This search fixes the biaxial strain in the (0001) plane for which GaIn3O6 (R3) reaches a volume per atom of 12.68 Å³, give or take 0.02 Å³. Calculations: PBE, VASP 6.6.1. The setup allows runs at 0, +1, +2 and +3 % and at no other settings.

We start at 0 % and get 12.41 Å³. The value so far is too low. Since stretching a crystal usually gives it more volume, the next run moves to +2 %, which gives 12.68 Å³. That lies close enough to 12.68 Å³, and the search ends after two runs.